# Adjusting biaxial strain in the (0001) plane to reach a set in-plane stress for MgZnO2 (P3m1)

The biaxial strain in the (0001) plane is sought at which MgZnO2 (P3m1) has an in-plane stress of 2.82 GPa (tolerance 0.30 GPa). Runs are done with MACE-MPA-0 in MACE. Calculations are restricted to the settings -1.5, -0.75, +0.75 and +1.5 %.

Starting at +0.75 %, the result is 1.49 GPa.

Status: the value is too low. It is known that more stretching needs more tensile stress. Setting +1.5 % lies on the side this indicates, and its result is 2.82 GPa. This is within tolerance of the target, and the search ends.